At what thickness of a film with (100) faces does the maximum atomic spin moment of MgMnGe (P4/nmm) come to 2.792 μB, within 0.001 μB? Calculations with PBEsol in VASP will settle this. The calculations are limited to a fixed set of settings, namely 3.8, 5.7, 7.7 and 9.6 Å, and no values in between are available.

We begin at 5.7 Å and obtain 2.828 μB. The value is above the target. With a single point the direction is not yet known, so a second run follows at 3.8 Å. It gives 2.921 μB.

The step led away from the target, so we switch to 7.7 Å on the other side, which gives 2.795 μB. We are closer, though not yet there. Continuing to 9.6 Å, we find 2.792 μB. This is within the tolerance, and the search is complete after four runs.